We search for the biaxial strain in the (001) plane that brings the mean nearest-neighbour distance of BaSnO2 (P4mm) to 2.3304 Å ± 0.0010 Å. All runs use PBE in VASP. Only the settings -2.25, -1.5, -0.75 and 0 % can be used.

First run: 0 %, giving 2.3550 Å. So far the value is too high. We know that stretching a crystal usually moves its atoms apart. The search therefore moves to −0.75 % and obtains 2.3465 Å. A straight line through the last two runs reaches the target at about −2.17 %. The nearest available setting is −2.25 %. It gives 2.3305 Å. The result meets the target of 2.3304 Å within the tolerance. The search ends after three runs.